For 11 crystals of space group P3m1, the question is which one has a band gap of 3.94 eV within 0.10 eV. Runs use GLLB-SC with GPAW, one crystal at a time. Structures used here come from an earlier relaxation with PBEsol. For every candidate the mean atomic mass is available beforehand:

| candidate | mean atomic mass (u) |
|---|---|
| ScInN2 | 46.95 |
| Zn3BeSeS3 | 47.54 |
| MgZnHgTe3 | 112.18 |
| Zn2Be2SeS3 | 40.49 |
| Cd6Te3Se2S | 103.94 |
| MgZn5Te6 | 93.07 |
| ZnCd3Te4 | 114.13 |
| Hg2Pb2SeS3 | 123.84 |
| MgPbSe2 | 97.36 |
| MgCd5S6 | 64.89 |
| Mg3CdSeS3 | 45.06 |

Among crystals of space group P3m1, a higher mean atomic mass has mostly gone with a smaller band gap in earlier results. The choice of the next candidate relies on this, within crystals of space group P3m1 only.

First candidate: Cd6Te3Se2S, giving 0.80 eV. Below target, so a lower mean atomic mass is needed. Zn2Be2SeS3, at 40.49 u, gives 3.85 eV. The value lies within the tolerance, so this crystal is the answer to the search.